Finding the strain along the line at right angles to a shortest lattice vector under uniaxial stress that gives GeBiSbTe4 (single layer) the wanted band gap

I searched for the strain along the line at right angles to a shortest lattice vector under uniaxial stress that gave GeBiSbTe4 (single layer) a band gap of 0.819 eV within 0.010 eV, calculating each setting with LDA in SIESTA 5.4.2. Before these runs, the structures had already been relaxed with PBE. The calculations could only be run at 0, +1, +2 and +4 %.

Starting at 0 %, I got 0.836 eV.

The result from the first run, made at an end setting, was too high. Because no setting existed past that end, the search could only continue in one direction, and +2 % gave 0.708 eV.

The results at 0 % and +2 % bracketed the target, so I ran +1 % next, between them, and got 0.787 eV.

I stopped once it was clear that no setting would work. 0 % and +1 % are neighbours, and their results enclosed 0.819 eV, but neither came within the tolerance. A straight line through the two results crosses the target at about +0.3 %. The closest actual result was 0.836 eV, for 0 %.